The aim was to identify which of 9 crystals that contain phosphorus had an elastic constant C44 of 47.4 GPa within 2.0 GPa. Candidates were calculated one after the other with r2SCAN+D3(BJ) in VASP.

The following table lists the candidates together with their volume per atom, taken from earlier calculations.

```json
[
  {"candidate": "P2O3 (Fd-3m)", "volume per atom (Å³)": 16.45},
  {"candidate": "PBr3 (P6_3)", "volume per atom (Å³)": 33.36},
  {"candidate": "PI3 (P6_3)", "volume per atom (Å³)": 40.34},
  {"candidate": "AlGaIn2P4 (P3m1)", "volume per atom (Å³)": 22.67},
  {"candidate": "BP (zinc blende)", "volume per atom (Å³)": 11.49},
  {"candidate": "CdPSe3 (R-3)", "volume per atom (Å³)": 24.68},
  {"candidate": "InP (zinc blende)", "volume per atom (Å³)": 25.38},
  {"candidate": "Mg3P2 (P-3m1)", "volume per atom (Å³)": 18.94},
  {"candidate": "As3P (R-3m)", "volume per atom (Å³)": 20.50}
]
```

Previous results on crystals that contain phosphorus showed the volume per atom and the elastic constant C44 mostly moving in opposite directions, those with a larger volume per atom having a lower elastic constant C44. This guided the search.

1. For AlGaIn2P4, calculated first, the elastic constant C44 came out as 34.0 GPa.
2. The value lay below the target, and the search moved to a smaller volume per atom. The candidate As3P, with a volume per atom of 20.50 Å³, gave 46.3 GPa.

The result met the target of 47.4 GPa within the tolerance, and this crystal was taken as the one sought.